At which pressure does the lattice parameter c of HfSn3O8 (P-42m) come to 5.260 Å, within 0.005 Å? We answered this with r2SCAN calculations in the unnamed plane-wave code. Only 0, 2, 4 and 6 GPa are available as settings for the runs.

We started at 0 GPa. This gives 5.357 Å. It is known that pressure usually shortens the lattice parameters. The result so far was too high, so the next setting was 4 GPa. This gave 5.290 Å. The linear estimate is 5.8 GPa. The nearest setting we can use is 6 GPa. It gives 5.261 Å. The target was 5.260 Å, and this result is within the tolerance. The search ended after three runs.

We list the runs in the table below. They appear in the order in which they were made.

```
pressure (GPa)  c (Å)
0               5.357
4               5.290
6               5.261
```